Selection among crystals that contain zinc by formation energy

Among 12 crystals that contain zinc we look for a crystal whose formation energy is -1.0402 eV/atom to within 0.0800 eV/atom. Each candidate is calculated separately with PBEsol, using Quantum ESPRESSO 7.5.

The following table gives the known mean atomic mass of every candidate.

```
candidate     structure  mean atomic mass (u)
Zn2PI              R-3m                 72.16
Zn3Ag3Au2          P4mm                114.21
MgZnCd2As2I2         Pm                 89.77
TiZnO3             R-3c                 32.25
La2Zn6Sn3         P-62m                 93.29
Zn2Sn2C3            R3m                 57.74
Zn4SO3             P3m1                 42.70
ZnCdSi2O6            R3                 33.00
Mg4ZnCdO6          C2/m                 30.92
MgZn2CdTe4           Pm                 97.23
ZnGeO2           P4/nmm                 42.50
ZnInAuO4            R3m                 63.02
```

For crystals that contain zinc, earlier results indicate that a higher mean atomic mass mostly goes with a higher formation energy. The search uses this relation. The search begins with ZnCdSi2O6, and the result is -2.1651 eV/atom. The result is below the target. The next candidate should have a higher mean atomic mass, and ZnInAuO4 (mean atomic mass 63.02 u) gives -0.8665 eV/atom. A linear estimate places the target near a mean atomic mass of 59.00 u. The next candidate is Zn2Sn2C3 (57.74 u), the closest of those remaining, with a result of 0.8812 eV/atom. The result for Zn2Sn2C3 moved away from the target, contrary to the rule of thumb. The mean atomic mass is therefore not all that determines the result. The search continues. A candidate with a lower mean atomic mass should bring the value down. The next one is ZnGeO2, whose mean atomic mass is 42.50 u, and it gives -1.0796 eV/atom. Its result lies within the tolerance, so this is the crystal that was looked for.